The goal here is to find, among 14 films with (10-10) faces, one with a surface energy of 2.35 J/m², within 0.09 J/m². Candidates were calculated one after another with PET-OMat-S in UPET 0.3.1. The table lists the mean nearest-neighbour distance of the candidates, as obtained in earlier calculations.

```
candidate	crystal structure	film	mean nearest-neighbour distance (Å)
Zr2VN3(10-10)	P-3m1	5.4 Å	2.0436
PdTe(10-10)	NiAs type	3.6 Å	2.7290
TiCrP(10-10)	P-62m	5.5 Å	2.3949
CoNi2Si6(10-10)	P-3m1	9.8 Å	2.2944
AlAs(10-10)	wurtzite	17.4 Å	2.4573
Re2N(10-10)	P6_3/mmc	7.4 Å	2.1415
BaTaS3(10-10)	P6_3/mmc	18.0 Å	2.6500
Zr2HfCN2(10-10)	P-3m1	8.4 Å	2.1559
ZrTi2N3(10-10)	P-3m1	10.6 Å	2.0565
NiCuSb2(10-10)	P-3m1	14.0 Å	2.5527
KBiS2(10-10)	R-3m	6.0 Å	2.7523
NiCuTe2(10-10)	P-3m1	14.3 Å	2.6188
ZrTi2(10-10)	P6/mmm	16.1 Å	2.7834
ZrTiN2(10-10)	R-3m	4.5 Å	2.0060
```

Earlier results for films with (10-10) faces show that those with a larger mean nearest-neighbour distance mostly have a lower surface energy. This guides the choice of the next candidate.

1. The first candidate is CoNi2Si6(10-10), whose surface energy comes out at 1.48 J/m².
2. Below the target, so the search turns to a smaller mean nearest-neighbour distance. For ZrTi2N3(10-10), with a mean nearest-neighbour distance of 2.0565 Å, the result is 2.39 J/m².

This crystal is the one we were looking for, so the search stops here.